**Candidate search by shear modulus across crystals that contain zirconium**

Question: which of 10 crystals that contain zirconium has a shear modulus of 61 GPa, within 3 GPa? The shear modulus is calculated for one candidate at a time with SevenNet-0 in SevenNet. The table below lists the mean nearest-neighbour distance of each candidate, taken from earlier calculations.

| candidate | structure | mean nearest-neighbour distance (Å) |
|---|---|---|
| Zr2HfTi3N6 | C2/m | 2.142 |
| Zr2TiWSi4 | Pm | 2.574 |
| ZrHfGe2O8 | I-4m2 | 1.828 |
| Zr4Hf2C3N3 | C2/m | 2.301 |
| ZrAs | rock salt | 2.740 |
| ZrVN2 | P4/mmm | 2.181 |
| Zr2SiSnO8 | Pmmm | 1.974 |
| ZrCo2 | cubic Laves | 2.590 |
| Zr2CO | Fd-3m | 2.312 |
| Zr4CN3 | C2/m | 2.306 |

For crystals that contain zirconium, earlier results link a larger mean nearest-neighbour distance to a lower shear modulus in most cases. The choice of candidates follows that trend. A first calculation for Zr4Hf2C3N3 returns 126 GPa. Next, ZrCo2, picked for its larger mean nearest-neighbour distance of 2.590 Å because the last value was too high. It returns 45 GPa. On a linear estimate, the target corresponds to a mean nearest-neighbour distance of about 2.533 Å. Running Zr2TiWSi4, the closest remaining candidate at 2.574 Å, gives 51 GPa. The value is below target. A smaller mean nearest-neighbour distance should help, so Zr2CO (mean nearest-neighbour distance 2.312 Å) was run next and gives 79 GPa. After four runs, the search ends without a candidate. The guiding rule and the data collected place the required mean nearest-neighbour distance between 2.312 Å and 2.574 Å, and no remaining untried candidate lies there. Closest result: Zr2TiWSi4, with 51 GPa.